**Finding a crystal with a set band gap among crystals that contain germanium**

Which of 10 crystals that contain germanium has a band gap of 4.10 eV, within 0.10 eV? We calculate the band gap one candidate at a time with PW91 in GPAW. These calculations start from structures that had already been relaxed with PBEsol.

Below, each candidate appears with its mean atomic mass, which is already known.

```
candidate,structure,mean atomic mass (u)
Y2MgGe2,P4/mbm,69.48
GeSn3O8,Pmmm,46.40
GeSnO4,Pmn2_1,42.56
Si3Ge3N8,Cc,29.59
Si5GeN8,Pm,23.22
CoPtSiGe,Pm,88.68
SiGeSnSe6,P2,77.03
NiPdIr2Ge4,Pm,105.01
SiGeSnO6,P2,35.05
Ni2Pt2Si3Ge,Pm,83.05
```

Among crystals that contain germanium, a higher mean atomic mass has mostly gone with a smaller band gap in earlier results, and this guides which candidate we try.

The calculation for GeSn3O8, our first candidate, gives a band gap of 0.79 eV. The result is below the target, which points to a crystal with a lower mean atomic mass. For Si3Ge3N8, with a mean atomic mass of 29.59 u, the value obtained is 3.42 eV. A straight line through the last two results puts the target at a mean atomic mass of about 25.24 u. Of the remaining candidates, Si5GeN8 comes closest, with 23.22 u, and gives 4.11 eV. This crystal meets the target, and the search ends after three runs.